## Matching a wanted density among crystals that contain niobium

Which of 13 crystals that contain niobium has a density of 6.93 g/cm³, within 0.30 g/cm³? We calculate the density for one candidate at a time, with r2SCAN in VASP.

Known mean atomic masses of the candidates:

```
candidate      structure  mean atomic mass (u)
HfNb2        cubic Laves                121.43
NbSi7C8               Cm                 24.10
LaNbO4              P2/c                 49.30
TaNb5O15              P1                 42.16
Nb2CoNi2Si4         P3m1                 52.72
Nb2WMoSi8           Cmm2                 57.52
NbPt2Mo5           P-4m2                120.35
Nb2O5               P2/m                 37.97
Nb2Pd3Se8           Pbam                 87.45
NbAg3         Cu3Au type                104.13
NbO2                Pa-3                 41.63
HfNbCN             P-6m2                 74.35
Hf3NbN4             R-3m                 85.55
```

Among crystals that contain niobium, a higher mean atomic mass has mostly gone with a higher density in earlier results, and the choice follows this.

Hf3NbN4 comes first and gives 12.48 g/cm³. Above target. The next candidate, NbSi7C8, has a lower mean atomic mass of 24.10 u and gives 3.69 g/cm³. The last two results, joined by a straight line, point to a mean atomic mass near 46.75 u. Among those left, LaNbO4 at 49.30 u is closest, and it gives 5.95 g/cm³. A straight line through the last two results puts the target at a mean atomic mass of about 60.23 u. Of the remaining candidates, Nb2WMoSi8 comes nearest (57.52 u) and gives 6.82 g/cm³. This crystal is therefore the one looked for. Search complete after four runs.